The task: find the biaxial strain in the (0001) plane at which TaWMo2Se8 (P-6m2) has an in-plane stress of −3.659 GPa, within 0.700 GPa. We use r2SCAN+rVV10 in VASP for each run. Keep the available settings in mind. They are -3, -1.5, +1.5 and +3 %, and nothing in between.

The first try is at +1.5 %, and it gives 3.229 GPa.
With the value too high, we look to what we know: more stretching needs more tensile stress. This points to −3 %, which gives −7.552 GPa.
A straight line through the last two runs reaches the target at about −1.4 %. The nearest available setting is −1.5 %. It gives −3.581 GPa.
That is within the tolerance, so the search stops here.